## Tuning the mean nearest-neighbour distance of WMoTe4 (single layer): a search over biaxial strain in its plane

To find the biaxial strain in its plane giving WMoTe4 (single layer) a mean nearest-neighbour distance of 2.747 Å (tolerance 0.002 Å), a series of Stillinger-Weber calculations was carried out in LAMMPS. Results can only be obtained for 0, +0.8, +1.6 and +2.4 %.

A first run at 0 % yields 2.730 Å. At this stage the result is too low. It is known that stretching a crystal usually moves its atoms apart, so the search moved to +0.8 %, which gave 2.742 Å. Still short of the target, though in the right direction. Going further, to +1.6 %, gives 2.754 Å. The search stops here with no setting inside the tolerance. Between the neighbouring settings +0.8 % and +1.6 % the result passes 2.747 Å, and a straight line through the two results reaches it at roughly +1.13 %. The closest actual result is that of +0.8 %, 2.742 Å.